At which biaxial strain in the (001) plane does GaAlAs2 (P-4m2) reach a minimum direct gap of 0.61 eV, within 0.01 eV? We determine this by PBE calculations with CP2K. Keep in mind that calculations are possible at -1.6, -0.8, 0, +0.8 and +1.6 % and at no other settings.

At 0 %, the first calculation gives 0.83 eV. The value is above the target. A single run does not show the direction, so we try -1.6 % next and obtain 0.90 eV. Since the result moved away from the target, we switch sides and run at +1.6 %, which yields 0.61 eV. Since this value is within the tolerance, we stop here, after three runs.